This page records a search among 10 crystals of space group R-3c for a minimum direct gap of 3.92 eV, with a tolerance of 0.20 eV. Each candidate is calculated in turn with PBEsol in GPAW. For the structures, we used geometries relaxed with PBE. Below, each candidate is listed with its known mean atomic mass.

| candidate | mean atomic mass (u) |
|---|---|
| LuYO3 | 62 |
| LiTaO3 | 47 |
| GaF3 | 32 |
| LaCrO3 | 48 |
| AlF3 | 21 |
| Sr3CaPtO6 | 54 |
| ScF3 | 25 |
| Sr3MgPtO6 | 53 |
| Sc2O3 | 28 |
| InF3 | 43 |

In earlier work on crystals of space group R-3c, the minimum direct gap has generally been smaller where the mean atomic mass is higher, so we pick candidates with that in mind. We start with GaF3, which gives 4.45 eV. Too high, then, so we look for a higher mean atomic mass and pick InF3 (43 u). The result is 3.90 eV. That matches the target of 3.92 eV, and the search stops after two runs.